### Locating a required Young's modulus among crystals of the CsCl type

The question is which of 12 crystals of the CsCl type has a Young's modulus of 94.7 GPa, within 6.0 GPa. The Young's modulus is calculated for one candidate at a time with optB88-vdW in VASP.

Values of the volume per atom from earlier calculations are available for all candidates and are collected below.

<table>
<tr><th>candidate</th><th>volume per atom (Å³)</th></tr>
<tr><td>ScAl</td><td>19.146</td></tr>
<tr><td>NbMo</td><td>16.788</td></tr>
<tr><td>FeRh</td><td>13.500</td></tr>
<tr><td>AlRh</td><td>13.510</td></tr>
<tr><td>AlCo</td><td>11.500</td></tr>
<tr><td>TaMo</td><td>16.825</td></tr>
<tr><td>ScCu</td><td>17.016</td></tr>
<tr><td>MgAu</td><td>17.821</td></tr>
<tr><td>MnRh</td><td>13.828</td></tr>
<tr><td>ScCd</td><td>21.779</td></tr>
<tr><td>MgAg</td><td>18.167</td></tr>
<tr><td>AlNi</td><td>12.038</td></tr>
</table>

For crystals of the CsCl type, the Young's modulus is mostly lower where the volume per atom is larger, according to earlier results. This relation informs the selection.

1. The search starts with NbMo, for which the calculation gives 215.7 GPa.
2. Because the result lies above the target, the choice falls on a crystal with a larger volume per atom, namely ScCd (21.779 Å³). The calculated value is 86.8 GPa.
3. The result lies below the target. Moving to a smaller volume per atom, the next candidate is ScAl (19.146 Å³), which gives 98.4 GPa.

The crystal thus meets the target of 94.7 GPa, and the search concludes.